Which of 14 crystals of four elements has a volume per atom of 10.996 Å³, within 0.700 Å³? We calculate the volume per atom with PET-OMat-S in UPET, one candidate at a time. We already know the mean atomic mass of all candidates, as the following table shows.

| candidate | mean atomic mass (u) |
|---|---|
| BaTaIr6Si4 (P6/mmm) | 132.00 |
| Mg3HgGe2Se8 (C2) | 75.04 |
| LaSmNi2Rh2 (Imm2) | 102.08 |
| SrMnNO2 (P4/mmm) | 37.71 |
| Zr3CrMo4N8 (P3m1) | 51.35 |
| Zr2Fe8WMo (P3m1) | 75.75 |
| Sc3AlGaN5 (Imm2) | 30.16 |
| Hg4TeSeS2 (P3m1) | 134.13 |
| AlGa3As3P (Cm) | 61.49 |
| Al4NiIrRu2 (R-3m) | 70.12 |
| YScAlN3 (I4mm) | 33.81 |
| TiAl2Co2W (Imm2) | 67.26 |
| Cd2Pb3Se2S3 (R3m) | 110.05 |
| Zr3HfCN3 (Amm2) | 63.27 |

For crystals of four elements, earlier results point to a simple trend: the mean atomic mass and the volume per atom tend to rise together, so a higher mean atomic mass mostly means a larger volume per atom. That trend guides our choice. Our first calculation is for YScAlN3, with a result of 12.011 Å³. We are too high, which points to a crystal with a lower mean atomic mass. With 30.16 u, Sc3AlGaN5 fits, and it gives 10.607 Å³. So this crystal is the one we were searching for, and we can stop here.